We look for a crystal with a shear modulus of 36 GPa, within 1 GPa, among 13 crystals of space group I-4. Each candidate is calculated separately with PET-OMat-S, using UPET.

Previous calculations supply the volume per atom of all candidates, as shown in the table below.

```
candidate,volume per atom (Å³)
MgCdSi2P4,21.419
LiCdAgSiSe4,25.462
GaCuHg2Te4,32.232
MgZnCd2S4,23.766
MgZnCd2Te4,34.069
LiIn2AgS4,24.274
Ba2WMoO8,17.559
VPO4,17.987
VZnCu2S4,18.792
Si4GeC5,10.798
MgZnCd2Se4,27.449
SiGeS4,24.457
AlGa4P5,20.873
```

Among crystals of space group I-4, a larger volume per atom has mostly gone together with a lower shear modulus in earlier results, and the search uses this as a guide. The first calculation, for LiIn2AgS4, yields a shear modulus of 17 GPa. The result lies below the target, so the next choice is MgCdSi2P4, with a smaller volume per atom of 21.419 Å³. This gives 36 GPa. Its result matches the target of 36 GPa within the tolerance, so the search stops after two runs with this crystal.